# Searching films that contain oxygen for a given ionisation energy

Which of 12 films that contain oxygen has an ionisation energy of 5.84 eV, within 0.20 eV? The ionisation energy was calculated for one candidate at a time with HISS+SOC in the unnamed plane-wave code. The crystal structures used here had previously been relaxed with HSE06. The following table lists the band gap of each candidate, taken from earlier calculations.

\begin{tabular}{lrrr}
\hline
candidate & crystal structure & film & band gap (eV) \\
\hline
NbGaO4(001) & P2/c & 9.9 Å & 5.0 \\
BiVO4(100) & I4\_1/amd & 11.0 Å & 4.0 \\
Bi2SeO6(110) & Ccce & 5.3 Å & 4.6 \\
Ca2PtO4(100) & Pbam & 14.3 Å & 2.2 \\
ScZrTaO6(100) & P4\_2nm & 9.6 Å & 6.0 \\
TaGaO4(010) & P2/c & 16.7 Å & 5.8 \\
CdSnO3(11-20) & R3c & 11.1 Å & 3.1 \\
InBiO3(11-20) & R3c & 8.8 Å & 4.0 \\
Ba4P2O(110) & Cmce & 16.2 Å & 1.6 \\
Ba3Lu2O6(101) & I4/mmm & 12.6 Å & 4.4 \\
CaSnO3(10-11) & R-3 & 18.2 Å & 4.7 \\
HfO2(010) & Pnma & 9.9 Å & 6.2 \\
\hline
\end{tabular}

In earlier results for films that contain oxygen, crystals with a larger band gap have mostly shown a higher ionisation energy. This observation is used to choose among the candidates. The search begins with CaSnO3(10-11), which gives 6.67 eV. As the result exceeds the target, the search moves to a smaller band gap. The next candidate, BiVO4(100) (4.0 eV), yields 8.67 eV. Against the rule of thumb, BiVO4(100) takes the result further from the target. This indicates that the band gap does not account for everything, and the search is continued. To lower the result, a candidate with a smaller band gap is needed. Ba4P2O(110), at 1.6 eV, gives 2.89 eV. Linear estimate from the last two results: a band gap of about 2.8 eV. The closest remaining candidate is CdSnO3(11-20), at 3.1 eV. It gives 8.09 eV. The last two results define a straight line. It reaches the target at a band gap of about 2.5 eV. Among those left, Ca2PtO4(100) is closest, at 2.2 eV, and gives 5.77 eV. This crystal meets the target within the tolerance and is the one sought.